We search 17 crystals that contain sulfur for a minimum direct gap of 2.18 eV, within 0.08 eV, and calculate the minimum direct gap for one candidate at a time with LAK in VASP. The calculations use crystal structures that we relax beforehand with PBEsol. Each candidate comes with a known mean atomic mass, listed in the table below.

\begin{tabular}{lrr}
\hline
candidate & structure & mean atomic mass (u) \\
\hline
Pb6Te3Se2S & C2/m & 151.33 \\
Zn3Cd3Se5S & P3m1 & 80.02 \\
Ta2S5 & Pmmn & 74.60 \\
ZnCd3S4 & P-43m & 66.36 \\
FeTeS & Pmn2\_1 & 71.83 \\
Zn2TeS & R3m & 72.60 \\
Mg2SeS & R3m & 39.91 \\
ScZn2CuS4 & I-42m & 45.94 \\
MgPbSeS & P3m1 & 85.63 \\
Zn5CdS6 & R3m & 52.64 \\
ScAgS2 & R3m & 54.24 \\
Zn7Se2S5 & I-4m2 & 55.42 \\
FeS2 & Pa-3 & 39.99 \\
MgSc2S4 & spinel & 34.64 \\
Zn4Se3S & R3m & 66.31 \\
SnPb4S5 & I4/mmm & 110.78 \\
ZnPb2SeS2 & P-3m1 & 103.81 \\
\hline
\end{tabular}

For crystals that contain sulfur, earlier results link a higher mean atomic mass to a smaller minimum direct gap in most cases, and this guides the choice. The search opens with SnPb4S5, which gives 0.40 eV. With the result below the target, we turn to a lower mean atomic mass. The candidate Zn5CdS6 has a mean atomic mass of 52.64 u and gives 2.66 eV. The last two results suggest, by a straight line, a mean atomic mass of about 64.99 u for the target. Among the candidates left, Zn4Se3S (66.31 u) is nearest, and its result is 2.45 eV. We fit a straight line to the last two results and obtain a mean atomic mass of about 83.89 u for the target. The closest remaining candidate, MgPbSeS with 85.63 u, gives 2.04 eV. A straight line through the last two results places the target at a mean atomic mass of about 79.03 u. Of the remaining candidates, Zn3Cd3Se5S comes closest (80.02 u), and it gives 1.56 eV. The rule of thumb fails for Zn3Cd3Se5S, whose result lies further from the target. Clearly the mean atomic mass does not tell the whole story, and the search goes on. Since the last value is too low, the next candidate is ZnCd3S4, with a lower mean atomic mass of 66.36 u. We obtain 2.21 eV. That is close enough to 2.18 eV, and the search ends with this crystal.